The aim is to find the biaxial strain in the (001) plane at which the volume per atom of HgSn2Pb2Te5 (P4mm) reaches 31.22 Å³, within 0.10 Å³. This is determined from PBEsol calculations in VASP. Results can be obtained for -1, 0, +1 and +2 %, and for no setting in between or beyond.

At 0 %, the first calculation gives 30.43 Å³. So far the result is too low. It is known that stretching a crystal usually gives it more volume. This points to +2 % as the next setting, and it gives 31.57 Å³. The last two runs define a straight line that meets the target at about +1.4 %. Running at the nearest available setting, +1 %, gives 30.99 Å³. Between +1 % and +2 % no further setting is available, and the target of 31.22 Å³ falls between their results. Neither is close enough. +1 % comes nearest with 30.99 Å³. A linear estimate puts the target at roughly +1.4 %.

For reference, all runs are tabulated below in the order of execution.

| strain (%) | volume per atom (Å³) |
|---|---|
| 0 | 30.43 |
| 2 | 31.57 |
| 1 | 30.99 |